### Which biaxial strain in the (0001) plane brings the volume per atom of ScAuGe (P6_3mc) to a set value

At which biaxial strain in the (0001) plane does ScAuGe (P6_3mc) have a volume per atom of 18.75 Å³, within 0.02 Å³? To find out, we run PBE calculations in CP2K at several settings. Here the available settings are -1, -0.5, 0, +0.5 and +1 %, and results exist for no others.

We begin at +1 % and obtain 19.23 Å³. The result up to now is too high. It is known that stretching a crystal usually gives it more volume, so the setting should be changed in that sense, and we therefore try +0.5 %, obtaining 19.10 Å³. Drawing a straight line through the last two results, we expect the target near -0.85 %. We therefore run at -1 %, the closest available setting, and obtain 18.75 Å³. With this result inside the tolerance, the search is finished.